Using GPAW with PBE, we search for the biaxial strain in its plane at which the work function of FeI2 (single layer) comes to 4.92 eV within 0.01 eV. The calculations are limited to a fixed set of settings, namely -2.4, -1.2, 0, +1.2 and +2.4 %.

We start at +1.2 %, which gives 4.99 eV. Since the result is too high and the direction is not yet known, a second run at 0 % is needed. It yields 4.94 eV.

Going the right way, but not yet far enough, we take the next run at -1.2 % and obtain 4.88 eV. This search finds no suitable setting. The closest result is 4.94 eV, from 0 %, and it belongs to the neighbouring pair -1.2 % and 0 %, whose results lie on either side of the target of 4.92 eV without either being within the tolerance. A straight line between them reaches the target at roughly -0.4 %.